# Screening crystals of space group I4_1md for a target degree of spin polarisation near the Fermi level

A search was undertaken among 10 crystals of space group I4_1md for a degree of spin polarisation near the Fermi level of 76.9 %, within 3.0 %. Candidates are treated individually, with PBE in VASP 6.6.1.

The search can draw on the mean atomic mass, which is known for each candidate and listed below.

| candidate | mean atomic mass (u) |
|---|---|
| NdAlGe | 81 |
| NbMnN | 54 |
| TiSiN | 30 |
| NdAlSi | 66 |
| LaFeSi | 74 |
| CrFeB2 | 32 |
| PrAlSn | 96 |
| FeMoB2 | 43 |
| SmAlGe | 83 |
| MnMoB2 | 43 |

For crystals of space group I4_1md, a higher mean atomic mass has mostly been accompanied by a higher degree of spin polarisation near the Fermi level in earlier results. This relation is used to direct the search.

1. The first candidate is NbMnN, whose degree of spin polarisation near the Fermi level comes out as 22.2 %.
2. As the value is too low, the search moved to a higher mean atomic mass, taking PrAlSn (96 u). The outcome was 82.7 %.
3. The last result is too high, so a crystal with a lower mean atomic mass was taken next: SmAlGe, with a mean atomic mass of 83 u. It gave 87.3 %.
4. The outcome for SmAlGe departs from the rule of thumb, as it moved away from the target. This shows that mean atomic mass alone does not decide the matter. The search goes on. Because the result is too high, a candidate with a lower mean atomic mass followed, namely LaFeSi with 74 u. The calculated value is 42.6 %.
5. The last two results, taken on a straight line, point to a mean atomic mass of approximately 81 u. This is best matched among the remaining crystals by NdAlGe, with 81 u. The result was 76.5 %.

This crystal meets the requirement, and the search is accordingly closed.